Matching a specified minimum direct gap among crystals of space group Cm

This search determines which of 8 crystals of space group Cm reaches a minimum direct gap of 2.32 eV within 0.10 eV. The minimum direct gap is obtained with PBEsol0 in VASP, for one candidate per run. The geometries are those obtained from an earlier relaxation with PBEsol.

The mean atomic mass of each candidate is already known and is listed below.

| candidate | mean atomic mass (u) |
|---|---|
| Ta3NbO10 | 56.8 |
| CdHg2S3 | 101.6 |
| Cd5HgTe3Se3 | 115.2 |
| Ga7As2P3N2 | 54.2 |
| ZrTi2Pb3O9 | 63.5 |
| Al7As2P3N2 | 32.8 |
| Na2HgSnSe3S | 79.3 |
| Li2HgSnSe3S | 75.3 |

In earlier results for crystals of space group Cm, crystals with a higher mean atomic mass mostly had a smaller minimum direct gap, and this is used to direct the search. Candidate 1: Na2HgSnSe3S. Calculated minimum direct gap: 2.20 eV. Below target. Selecting a lower mean atomic mass: Li2HgSnSe3S, mean atomic mass 75.3 u, result 2.41 eV. The result agrees with the target of 2.32 eV within the tolerance. This crystal is therefore the one sought, found after two runs.